Which of the 11 crystals that contain tellurium reaches a mean nearest-neighbour distance of 2.4954 Å, within 0.0200 Å? To answer this, r2SCAN calculations in VASP 6.6.1 are run for one candidate at a time.

Already known for all candidates, the mean atomic mass is listed below.

<table>
<tr><th>candidate</th><th>structure</th><th>mean atomic mass (u)</th></tr>
<tr><td>Ga4TeSeS2</td><td>Amm2</td><td>69</td></tr>
<tr><td>Hg2TeS</td><td>P3m1</td><td>140</td></tr>
<tr><td>CuAgHgGeTe4</td><td>Ama2</td><td>119</td></tr>
<tr><td>MgZn2Te3</td><td>P3m1</td><td>90</td></tr>
<tr><td>Ag2Sb2Te3Se</td><td>I4/mmm</td><td>115</td></tr>
<tr><td>BiTe</td><td>rock salt</td><td>168</td></tr>
<tr><td>VCu3Te4</td><td>P-43m</td><td>94</td></tr>
<tr><td>Pb4TeSe2S</td><td>Pmmm</td><td>143</td></tr>
<tr><td>GaInTeSe</td><td>Fmmm</td><td>98</td></tr>
<tr><td>Zn2Cd2TeSe3</td><td>Cm</td><td>90</td></tr>
<tr><td>RhTe2</td><td>Pa-3</td><td>119</td></tr>
</table>

For crystals that contain tellurium, earlier results point to a link: a higher mean atomic mass usually comes with a larger mean nearest-neighbour distance. The search uses this as a guide.

A first calculation, for RhTe2, yields a mean nearest-neighbour distance of 2.6839 Å.

Since the result is above the target, the next candidate has a lower mean atomic mass. The choice is GaInTeSe (98 u), which gives 2.7042 Å.

With GaInTeSe, the result moves away from the target, so the mean atomic mass cannot be all that matters. The search proceeds. With the result too high, Ga4TeSeS2 is chosen for its lower mean atomic mass of 69 u. It yields 2.4897 Å.

Its value matches the target of 2.4954 Å within the tolerance, so the search ends here.